I want to find, among 12 crystals that contain molybdenum, one with a volume per atom of 18.36 Å³ within 0.30 Å³. Each candidate is calculated separately with PBE+D3(BJ) in VASP 6.6.1. I use the known mean atomic mass of the candidates, given in the following table.

```
candidate          mean atomic mass (u)
W3MoTe8 (Pm)                     139.02
TaMoTe3S (P3m1)                  115.29
MoSnTeO8 (P3m1)                   42.75
NbWMo2Te8 (Pm)                   124.12
Mo4Te5S3 (Pm)                     93.17
VMoTeS3 (Pm)                      61.78
TaMoSn2S8 (Pmm2)                  64.23
MoSeS (R3m)                       68.99
NbWMo2S8 (P3m1)                   60.43
ReMoS4 (Pmmn)                     68.40
W2MoSeS5 (Cm)                     78.10
MoN (zinc blende)                 54.98
```

In earlier results for crystals that contain molybdenum, the volume per atom is mostly larger when the mean atomic mass is higher. This tells me which candidate to try. I start with W3MoTe8, whose volume per atom comes out as 24.67 Å³. To bring the value down I need a lower mean atomic mass, so I calculate Mo4Te5S3 (93.17 u) and find 21.64 Å³. I draw a straight line through the last two results. It meets the target at a mean atomic mass near 43.54 u, so I take MoSnTeO8, with 42.75 u, and get 16.38 Å³. Linear estimate: a mean atomic mass of about 61.73 u. Among the remaining crystals VMoTeS3 is closest, with 61.78 u, and I find 18.57 Å³. That matches the target of 18.36 Å³ within the tolerance, so I stop here.